The aim is to find the isotropic strain at which Ru (hcp) has a shortest interatomic distance of 2.666 Å (tolerance 0.004 Å). Calculations were run with r2SCAN in the unnamed code. The available settings are limited to 0, +0.5, +1, +1.5, +2, +2.5 and +3 %.

The search begins at +3 %, which yields 2.721 Å. It is known that stretching the lattice lengthens the bonds. As the value at this point was too high, +1.5 % was chosen next and returned 2.682 Å.

From a linear estimate the target should lie at roughly +0.88 %. The run is made at +1 %, the closest available setting, and returns 2.669 Å. This is within the tolerance of the target, so the search ends here.